**Picking one of the crystals that contain silicon by its shear modulus**

Here is our question. Which of 13 crystals that contain silicon has a shear modulus of 113.7 GPa, within 3.0 GPa? We calculate the shear modulus for one candidate at a time, using PET-OMat-S in UPET.

We already know the volume per atom for every candidate from earlier calculations. Here they are.

<table>
<tr><th>candidate</th><th>volume per atom (Å³)</th></tr>
<tr><td>Nb8Ni2SiSb (P422)</td><td>17.1</td></tr>
<tr><td>Hf2NiRuSi2 (R-3m)</td><td>17.4</td></tr>
<tr><td>ZrCo6Si4Ge2 (P3m1)</td><td>12.4</td></tr>
<tr><td>Ti2TaNbSi4 (Pmmm)</td><td>15.4</td></tr>
<tr><td>Co3NiSi8 (Pm-3m)</td><td>12.8</td></tr>
<tr><td>Ga2SiSe (I-42d)</td><td>24.0</td></tr>
<tr><td>Si11C (R3)</td><td>18.3</td></tr>
<tr><td>SiSn (Pmma)</td><td>27.7</td></tr>
<tr><td>Zr2VIr3Si3 (Amm2)</td><td>15.5</td></tr>
<tr><td>WMoSi2Ge2 (Cm)</td><td>14.5</td></tr>
<tr><td>Zr3SiC4 (P6_3mc)</td><td>14.3</td></tr>
<tr><td>NiRuSi2 (Pmc2_1)</td><td>12.9</td></tr>
<tr><td>Si7Ge2C (R3m)</td><td>18.9</td></tr>
</table>

Earlier work on crystals that contain silicon gives us a hint. If the volume per atom is larger, the shear modulus is mostly lower. We follow this hint when choosing. Let us begin with Ga2SiSe. Its shear modulus is 34.6 GPa. The value lies below the target. The next candidate should have a smaller volume per atom. NiRuSi2 has 12.9 Å³, and it gives 102.3 GPa. This falls short of the target. Next we look for a smaller volume per atom. We take ZrCo6Si4Ge2, whose volume per atom is 12.4 Å³. It yields 114.8 GPa. This is the crystal we were looking for. The search stops here.